Target: a band gap of 0.518 eV for WMoSeS3 (P3m1), within 0.010 eV. Setting varied: strain along [0001] under uniaxial stress. Method: PBE+D3(BJ) in GPAW. The data set covers -3.6, -2.4, -1.2 and 0 % and no other settings.

First run: at 0 %, 0.661 eV.
The first run used a setting at one end of the range. Its result was too high. Only settings on one side are left. The next run uses −2.4 % and gives 0.515 eV.
The target is met within the tolerance. The search ends after two runs.